## Matching a set bulk modulus within a group of crystals that contain aluminium

The task is to find a crystal among 9 crystals that contain aluminium whose bulk modulus is 176.90 GPa. A deviation of 5.00 GPa is allowed. We calculate one candidate after another with MACE-MPA-0+D3(BJ) in MACE 0.3.16.

For each candidate, the volume per atom is already known from previous calculations. The table collects them.

| candidate | volume per atom (Å³) |
|---|---|
| Lu2AlGaO6 (P-6m2) | 11.549 |
| Al7Ga2InP10 (Pm) | 20.719 |
| Al2SeS2 (Imm2) | 22.199 |
| HfAl2PbO6 (P4/mmm) | 10.298 |
| Al2BSbAs2 (Imm2) | 21.012 |
| ZnAlInO4 (Imma) | 11.300 |
| AlGa2InS6 (Cm) | 20.074 |
| YAl2Ga4InN8 (Cm) | 12.294 |
| Al3Ga5Se8 (P3m1) | 24.744 |

Among crystals that contain aluminium, a larger volume per atom mostly goes with a lower bulk modulus. This is known from earlier results. It guides the choice of candidates.

The first calculation is for Al2SeS2. It gives 46.74 GPa. We are below the target. Next is HfAl2PbO6, with a smaller volume per atom of 10.298 Å³. Its result is 177.61 GPa. The tolerance is met. We have found the crystal we were looking for.